Using FLEUR with PBE, I looked for the biaxial strain in the (010) plane at which the band gap of Mg2ZnO3 (Immm) came to 3.15 eV, allowing a deviation of 0.01 eV. The geometries came from an earlier relaxation with PBEsol. The set of settings open to calculation was -2.4, -1.6, -0.8 and 0 %, and nothing else.

At 0 %, the first result was 2.91 eV. The result from the first run, made at an end setting, was too low. Because no setting existed past that end, the search could only continue in one direction, and -0.8 % gave 3.01 eV. A linear estimate from the previous two points gave about -1.92 %. I ran the nearest available setting, -1.6 %, which gave 3.10 eV. The last two runs, joined by a straight line, pointed to about -2.04 %. The closest setting I could use was -2.4 %, and it gave 3.15 eV. That matched the target of 3.15 eV within the tolerance, so I stopped.